**Ga6SbAs3P2 (Cm): share of Ga replaced by Al required for a given effective hole mass**

Task: find the share of Ga replaced by Al at which the effective hole mass of Ga6SbAs3P2 (Cm) reaches 0.199 mₑ, within 0.007 mₑ. Calculations use LDA in GPAW 26.7.0. Prior to these calculations, all structures had been relaxed with r2SCAN. Calculations are restricted to the settings 33.3, 50, 83.3 and 100 %.

The initial calculation is made at 100 % and returns 0.307 mₑ. With 83.3 %, the next run gives 0.260 mₑ. This follows from the first run, which used the outermost setting and returned a value that was too high, so only one side of the range was left to search. Fitting a straight line to the last two results puts the target near 62 %. A run at 50 %, the nearest available setting, yields 0.201 mₑ. This is within tolerance of the target, and the search ends.